Search over biaxial strain in the (0001) plane for a chosen in-plane stress of Pb3TeSe2 (P-3m1)

For Pb3TeSe2 (P-3m1), the biaxial strain in the (0001) plane giving an in-plane stress of −1.06 GPa, to within 0.10 GPa, was sought through a series of calculations with PBEsol in CP2K 2026.2. At no setting other than -1.5, -0.75, +0.75 and +1.5 % was a run possible.

Starting at +1.5 %, the calculation returned 1.00 GPa. The result up to this point was too high. Because more stretching needs more tensile stress, the setting was changed to +0.75 %. This gave 0.51 GPa.

The straight line through the two most recent results crossed the target near −1.65 %. At −1.5 %, the nearest available setting, the result was −0.99 GPa. The target of −1.06 GPa was thereby met within the tolerance, and the search ended after three runs.